The target is a volume per atom of 21.9 Å³ for Ge (diamond), to within 0.3 Å³. The setting varied is share of Ge replaced by Si, and each run uses r2SCAN in the unnamed plane-wave code. The data cover the settings 0, 12.5, 62.5, 75 and 100 % and no others.

Starting at 75 % yields 20.7 Å³. The result falls short of the target. To find the direction, a second run follows at 12.5 % and yields 22.4 Å³. The target now lies between the results at 12.5 % and 75 %, so the next run is at 62.5 %, between them. It gives 21.0 Å³. The target of 21.9 Å³ lies between the results for the neighbouring settings 12.5 % and 62.5 %, but neither result is within the tolerance. The closest is 12.5 %, with 22.4 Å³. A straight line between the two results reaches the target at about 30 %.